Searching among crystals of space group P2_1 for a target shear modulus

Using UPET with PET-OMat-S, we calculate the shear modulus of one candidate at a time until one of the 14 crystals of space group P2_1 comes within 3.00 GPa of 12.91 GPa.

Earlier calculations provide the volume per atom for all candidates, listed here.

```
candidate,volume per atom (Å³)
Mn2AlP,12.16
Ru2TeSe3,19.13
Ni2TeCS2,15.69
CoPdSiGe,13.82
CoPtSi2,12.82
Pt4Si3Ge,15.75
CrCoGe2,13.19
FeCoSiGe,11.73
Na5AlSe2S2,24.54
FePtSiGe,13.83
NbMnSn2,19.58
CrMoSi2,13.40
VCrSi2,12.72
NiRuGe2,13.76
```

Among crystals of space group P2_1, a larger volume per atom has mostly gone with a lower shear modulus in earlier results. This tells us where to look first.

The search starts at NiRuGe2, and the shear modulus we obtain is 61.81 GPa. To bring the result down, we pick a crystal with a larger volume per atom, namely NbMnSn2 at 19.58 Å³. The calculation gives 22.70 GPa. Too high. We therefore choose Na5AlSe2S2, with a larger volume per atom of 24.54 Å³, and obtain 7.26 GPa. After three runs, the search ends without a match. The results so far, together with the rule that guided the search, place the wanted crystal at a volume per atom between 19.58 Å³ and 24.54 Å³, but none of the untried candidates falls in that range. The closest result was that of Na5AlSe2S2, at 7.26 GPa.